Searching among crystals that contain iridium for a wanted density of states near the Fermi level

Which of 12 crystals that contain iridium has a density of states near the Fermi level of 0.845 states/eV per atom, within 0.030 states/eV per atom? We calculate the density of states near the Fermi level one candidate at a time with PBE in VASP 6.6.1. These calculations start from structures that had already been relaxed with PBEsol.

The mean atomic masses of all candidates are available beforehand and listed here:

```
candidate           mean atomic mass (u)
AlCdIr4B4 (C2/m)                      95
CuIr (P-3m1)                         128
Ti2NiIrSi4 (Pm)                       57
NiIrGe2 (P2_1/m)                      99
IrRu (P-3m1)                         147
PtRhIr2 (P4/mmm)                     171
Pd2IrRuGe2 (P-6m2)                   109
IrRu (P3m1)                          147
Pd3Ir3Si2Ge (P-6)                    114
NiIrSi2 (Pmm2)                        77
ZnAlIr4B4 (C2/m)                      90
Ti2IrRuSi4 (Pm)                       63
```

Earlier results for crystals that contain iridium point to a trend. A higher mean atomic mass mostly comes with a higher density of states near the Fermi level, so we pick candidates accordingly.

Candidate one: CuIr. Result: 0.796 states/eV per atom.

The result is below the target, which points to a crystal with a higher mean atomic mass. For IrRu (P-3m1), with a mean atomic mass of 147 u, the value obtained is 0.854 states/eV per atom.

The value is within the tolerance, so the search ends with this crystal after two runs.